## Which of the crystals of space group Imma reaches the wanted maximum zone-centre phonon frequency without LO shift?

This page follows a search among 11 crystals of space group Imma for a maximum zone-centre phonon frequency without LO shift of 184 cm⁻¹, within 20 cm⁻¹. Each candidate gets its own MACE-MPA-0 calculation in MACE. We start from the mean nearest-neighbour distance of each candidate, which earlier calculations provide. These values appear in the table below.

| candidate | mean nearest-neighbour distance (Å) |
|---|---|
| CaMnSnO4 | 2.14 |
| MgScGaO4 | 2.03 |
| LaMnFe | 2.79 |
| WSnS4 | 2.46 |
| MgZnGeO4 | 1.96 |
| ZrSnSe4 | 2.73 |
| MnCoNiS4 | 2.21 |
| Y2TaBiO7 | 2.13 |
| AlCuW | 2.53 |
| Hf2SiN4 | 2.01 |
| MnCdGeO4 | 2.00 |

The choice of candidates follows earlier results for crystals of space group Imma, in which those with a larger mean nearest-neighbour distance mostly show a lower maximum zone-centre phonon frequency without LO shift.

First comes WSnS4, with a result of 311 cm⁻¹. This is too high, so we move to a crystal with a larger mean nearest-neighbour distance: AlCuW, with 2.53 Å. It gives 503 cm⁻¹. The result for AlCuW runs against the rule of thumb, so other factors besides the mean nearest-neighbour distance play a part. We need a lower result, so we take LaMnFe, with a larger mean nearest-neighbour distance of 2.79 Å. The calculation gives 176 cm⁻¹. That makes this crystal the one we want, and we stop here.